Goal: a mean nearest-neighbour distance of 2.24 Å for BaZnSeO (Pm), within 0.01 Å, by adjusting the share of Zn replaced by Cd. All runs use r2SCAN in the unnamed code. The workflow only runs at a fixed set of settings, so I can choose among 0, 50, 75 and 100 % and no other values.

Starting at 100 %, I get 2.42 Å. Because the first run, at the end of the range, gave a value that was too high, I could only move in one direction. I chose 50 % and obtained 2.34 Å. That moved toward the target without reaching it. I continue in the same direction to 0 % and get 2.25 Å. The value is within the tolerance, which completes the search in three runs.